Among 10 crystals that contain strontium, a crystal with a refractive index of 2.51 within 0.04 is sought. The candidates are calculated one after another with PBEsol in VASP.

Earlier calculations provide the band gap for each candidate, as summarized below.

| candidate | band gap (eV) |
|---|---|
| Sr3SO2 (P-3m1) | 2.110 |
| SrZrO3 (P4/mbm) | 3.229 |
| SrCl2 (fluorite) | 5.229 |
| Sr2CaO3 (P-3m1) | 3.195 |
| Sr2NbAlO6 (Fm-3m) | 3.030 |
| SrF2 (P-62m) | 6.772 |
| SrTi2PbO6 (Imm2) | 2.107 |
| Sr2HfSnO6 (C2/m) | 4.091 |
| SrHfO3 (R-3c) | 4.094 |
| SrTi2SnO6 (Fm-3m) | 1.410 |

For crystals that contain strontium, it is known from earlier results that the refractive index is mostly lower where the band gap is larger. This relation served as a guide in the search.

1. Calculation of Sr2CaO3 as the first candidate yields 1.97.
2. The result lies below the target. Accordingly, SrTi2SnO6, whose band gap of 1.410 eV is smaller, is calculated next and gives 2.82.
3. A straight line through the last two results places the target at a band gap of about 2.061 eV. Of the remaining candidates, SrTi2PbO6 comes nearest (2.107 eV) and gives 2.63.
4. A straight-line estimate through the latest two results gives a band gap of about 2.547 eV. Of the candidates not yet calculated, Sr3SO2 lies nearest, at 2.110 eV, and yields 2.11.

No further crystal was identified. From the results obtained so far and the rule used to guide the search, the desired crystal is expected to have a band gap between 2.107 eV and 2.110 eV, yet none of the remaining candidates falls in this interval. The closest value was found for SrTi2PbO6, at 2.63.